This entry records a search among 11 crystals of two elements for one with a volume per atom of 22.5 Å³, within 0.8 Å³. Candidates are calculated one after another with PBEsol+SOC, using the unnamed plane-wave code.

The candidates are listed below with their mean atomic mass, which is already known.

| candidate | structure | mean atomic mass (u) |
|---|---|---|
| CdSe | zinc blende | 95.7 |
| CdS | zinc blende | 72.2 |
| NaI | rock salt | 74.9 |
| AlRu | CsCl type | 64.0 |
| CdF2 | fluorite | 50.1 |
| HgTe | zinc blende | 164.1 |
| WS2 | R3m | 82.7 |
| GaSb | zinc blende | 95.7 |
| GaAs | zinc blende | 72.3 |
| KBr | rock salt | 59.5 |
| ZrC | rock salt | 51.6 |

In earlier results for crystals of two elements, those with a higher mean atomic mass have mostly had a larger volume per atom. This trend, which holds for crystals of two elements, is used to guide the choice.

The first candidate is HgTe, with a volume per atom of 34.2 Å³. Since this lies above the target, the next candidate is CdSe, with a lower mean atomic mass of 95.7 u. It gives 28.1 Å³. The result exceeds the target, so a crystal with a lower mean atomic mass is needed. GaAs, with 72.3 u, gives 22.6 Å³. The search is complete after three runs, as this is the crystal sought.